Finding the strain along [001] under uniaxial stress at which SiGeO4 (Cmmm) attains a chosen volume per atom

At what strain along [001] under uniaxial stress does SiGeO4 (Cmmm) reach a volume per atom of 8.81 Å³, within 0.01 Å³? I addressed this with a series of rigid-ion Morse calculations in LAMMPS. Calculations can be carried out only at the following settings: -2.4, -1.2, 0, +1.2 and +2.4 %.

The first run, at 0 %, gave 8.87 Å³. The value obtained so far was too high. Since stretching a crystal usually gives it more volume, I chose -1.2 % as the next setting, which gave 8.84 Å³. The last two runs, joined by a straight line, point to about -2.4 %. At -2.4 %, the closest available setting, I obtained 8.81 Å³. With this value inside the tolerance, I stopped the search after three runs in total.